A screen of films that contain antimony by surface energy

The search covers 12 films that contain antimony, looking for a surface energy of 0.45 J/m² with a tolerance of 0.03 J/m². Each candidate is calculated separately with PET-OMat-S in UPET 0.3.1.

Values of the mean nearest-neighbour distance, known from earlier calculations, are given for each candidate in the table below.

| candidate | crystal structure | film | mean nearest-neighbour distance (Å) |
|---|---|---|---|
| GeSb(001) | rock salt | 14.3 Å | 2.832 |
| Al2InSb3(100) | Imm2 | 8.9 Å | 2.717 |
| Al4InSb5(11-20) | R3m | 4.5 Å | 2.664 |
| Al3GaSb4(11-20) | R3m | 6.5 Å | 2.686 |
| CdAuSb(110) | half-Heusler | 4.7 Å | 2.774 |
| Sb4Te5Se(010) | Cm | 8.5 Å | 2.772 |
| Li3Sb(110) | Fm-3m | 18.5 Å | 2.756 |
| IrSbTe(100) | Pca2_1 | 12.8 Å | 2.622 |
| LaInRh2Sb(100) | I4mm | 6.6 Å | 2.642 |
| GeSb2Te4(10-11) | R-3m | 11.2 Å | 2.892 |
| Ga5SbAs2P2(100) | I-4m2 | 6.0 Å | 2.453 |
| MgCuSb(110) | half-Heusler | 4.4 Å | 2.571 |

Earlier results for films that contain antimony show that those with a larger mean nearest-neighbour distance mostly have a lower surface energy, and this guides the choice of candidates.

The first candidate is Sb4Te5Se(010), with a surface energy of 0.18 J/m².

Since the result falls short of the target, the next choice is LaInRh2Sb(100), whose mean nearest-neighbour distance of 2.642 Å is smaller. It yields 0.99 J/m².

Following a straight line through the two latest results, the target lies at a mean nearest-neighbour distance near 2.729 Å, so Al2InSb3(100) (2.717 Å), the nearest remaining candidate, is tried and gives 0.46 J/m².

This crystal meets the target of 0.45 J/m², so the search ends after three runs.